At what pressure does MgScSe2I (I-4m2) have a change in volume per atom of −7.2 %, to within 0.5 %? I find out with calculations in GPAW 26.7.0, using PBEsol. I can only run calculations at the following settings: 1.5, 3, 4.5 and 6 GPa.

The run at 4.5 GPa comes first and gives −8.7 %. The value is below the target. A single run does not tell me the direction, so I try 3 GPa next and get −6.2 %. I end the search without a match. Between 3 GPa and 4.5 GPa, two neighbouring settings, the result passes −7.2 %, yet both fall outside the tolerance. Of the two, 3 GPa comes closest with −6.2 %. Interpolating linearly, I place the target at about 3.6 GPa.